The density of CdGeAs2 (I-42d) should come to 5.49 g/cm³, within 0.01 g/cm³. I searched for the biaxial strain in the (001) plane that does this, using r2SCAN in VASP. We can only run it at -0.75, 0, +0.75 and +1.5 %.

The first run, at +0.75 %, gave 5.46 g/cm³. The value so far is too low. We know that stretching a crystal usually lowers its density. So I tried 0 % next. It gives 5.49 g/cm³. This lies within the tolerance of the target. The search took two runs.